Calculations with MACE-MPA-0, run in MACE, can tell us at which biaxial strain in the (010) plane the strain normal to the plane of GaCu4Ag2Sn (Amm2) comes to 3.60 %, within a tolerance of 0.40 %. Only the following settings can be computed: -2, -1, +1 and +2 %.

Starting at +1 %, the calculation returns -1.76 %. With the current result too low, physics offers a clear hint: a crystal that is stretched in a plane usually gets thinner across it. Following that hint, the search moves to -1 %, which gives 1.73 %. The last two points, joined by a straight line, suggest about -2.1 %. So the next run is at -2 %, the nearest setting, with a result of 3.54 %. At -2 % we get 3.54 %, close enough to 3.60 %. The search is complete after three runs.

The following table gathers the runs from the account above, from first to last.

| strain (%) | normal strain (%) |
|---|---|
| 1 | -1.76 |
| -1 | 1.73 |
| -2 | 3.54 |